**Finding the biaxial strain in the (0001) plane that gives ZrHfTi2W8 (P3m1) a chosen volume per atom**

At which biaxial strain in the (0001) plane does the volume per atom of ZrHfTi2W8 (P3m1) reach 17.53 Å³, within 0.05 Å³? We answer this with r2SCAN calculations in the unnamed code. The calculations cover only the settings -2.4, -1.2, 0, +1.2 and +2.4 %.

The search opens with a run at 0 %. It yields 17.78 Å³.

So far the value is too high. Given that stretching a crystal usually gives it more volume, the search turns to −2.4 %, where the calculation yields 17.32 Å³.

The last two runs, joined by a straight line, point to roughly −1.3 %. We choose −1.2 %, the nearest available setting, and find 17.55 Å³.

This meets the target 17.53 Å³ within the tolerance and ends the search after three runs.